Searching crystals that contain tin for a target minimum direct gap

Can one of 16 crystals that contain tin reach a minimum direct gap of 0.571 eV? A match within 0.070 eV counts. We test candidates one after another with LDA, run in VASP 6.6.1. The atom positions and cell shapes come from an earlier relaxation with PBE+D3(BJ). We already know the mean atomic mass of all candidates. Here it is.

```
candidate,mean atomic mass (u)
Sn3Se2S4 (P-1),71.37
ZrSnSe2S2 (P3m1),72.00
HfSnCl8 (P2),58.08
ZrSn3S8 (P2/m),58.65
Sn3Se4S2 (C2/m),81.79
PtSn2SeS5 (P3m1),74.64
ZnSn3O4 (I4mm),60.69
SnPb3O4 (Pm),100.54
SrCa2SnF8 (P4mm),36.54
SnSb2O6 (R3),50.91
HfSn4S10 (C2/m),64.93
HfSnSe4 (C2/m),102.18
SnSe2 (CdI2 type),92.22
Sn5Se8S2 (P-3m1),85.96
SnSeS (P3m1),76.58
ZrSnS4 (P3m1),56.36
```

Earlier results for crystals that contain tin show a pattern. Those with a higher mean atomic mass mostly have a smaller minimum direct gap. This guides the choice of the next candidate. We start with ZrSnSe2S2. The result is 1.170 eV. The result is above the target. We turn to a crystal with a higher mean atomic mass: Sn5Se8S2, at 85.96 u. Its result is 0.692 eV. A linear estimate points to a mean atomic mass near 89.49 u. The nearest remaining candidate is SnSe2, with 92.22 u. Its result is 0.650 eV. To bring the value down, we need a higher mean atomic mass. SnPb3O4 has 100.54 u and gives 1.526 eV. This goes the wrong way. SnPb3O4 did not follow the trend, which shows that the mean atomic mass alone does not decide. We continue. To bring the value down, we need a higher mean atomic mass. HfSnSe4 has 102.18 u and gives 0.604 eV. This crystal is the one that was sought, and the search stops.